# Screening crystals of space group Cmmm by Debye temperature

Which of 13 crystals of space group Cmmm reaches a Debye temperature of 370.1 K, within 10.0 K? We answer by computing candidates in turn with PET-OMat-S in UPET.

Previous calculations provide the mean nearest-neighbour distance for all candidates. The table below collects them.

```
candidate,mean nearest-neighbour distance (Å)
Al8Ni5Cu2Rh,2.5170
Ag2Ir3Ru5,2.6846
AlInFe4B4,2.0339
Al3Fe4Ni,2.4579
HfTaCo4Si4,2.3476
La3Al2FeO9,2.0576
V3Mn,2.4628
Al6CoRh2Ru3,2.5633
Al6NiRh2Ru3,2.5684
YSc2InN4,2.3252
Zr3VN4,2.2373
ThFeB4,1.9814
NiAg3,2.8172
```

Among crystals of space group Cmmm, those with a larger mean nearest-neighbour distance mostly have a lower Debye temperature, according to earlier results. The search uses this trend.

Our first candidate, La3Al2FeO9, yields 610.2 K. The value lies above the target, so we move to a larger mean nearest-neighbour distance. Al6NiRh2Ru3 has 2.5684 Å and gives 510.2 K. Since the value is above the target, we try NiAg3, with a larger mean nearest-neighbour distance of 2.8172 Å. This gives 242.5 K. The last two results define a straight line. It meets the target at a mean nearest-neighbour distance of roughly 2.6986 Å. We take Ag2Ir3Ru5 (2.6846 Å), the nearest candidate left, and obtain 370.8 K. This crystal is therefore the one sought, and the search ends.